Search among 12 crystals of space group P4/mmm for an elastic constant C11 of 98 GPa (tolerance 9 GPa). Each candidate run separately, SevenNet-l3i5 in SevenNet. Candidates with their mean nearest-neighbour distance, as calculated before:

\begin{tabular}{lr}
\hline
candidate & mean nearest-neighbour distance (Å) \\
\hline
CoNi3Ge8 & 2.44 \\
DyBi2O4F & 2.38 \\
BaCaFe2O6 & 2.11 \\
ZrTiPb2O6 & 2.17 \\
Y2TiAlO6 & 2.02 \\
MgPbSeS & 2.88 \\
VCd2Ge & 2.87 \\
ZrTiSn2O6 & 2.17 \\
MnFeCo6 & 2.45 \\
SrAl2PbO6 & 2.07 \\
FePd6Pt & 2.73 \\
TaAlPb2O6 & 2.11 \\
\hline
\end{tabular}

Guide for the search: in earlier results for crystals of space group P4/mmm, elastic constant C11 mostly falls as mean nearest-neighbour distance rises, a larger mean nearest-neighbour distance going with a lower elastic constant C11.

BaCaFe2O6 first. Result 183 GPa. Above target, so larger mean nearest-neighbour distance next: MnFeCo6, mean nearest-neighbour distance 2.45 Å, gives 217 GPa. Away from the target with MnFeCo6, contrary to what mean nearest-neighbour distance suggested. Continuing the search. Since the value is too high, the search moves to a larger mean nearest-neighbour distance. For MgPbSeS, with 2.88 Å, 95 GPa is obtained. Accepted as the crystal looked for. Total: three runs.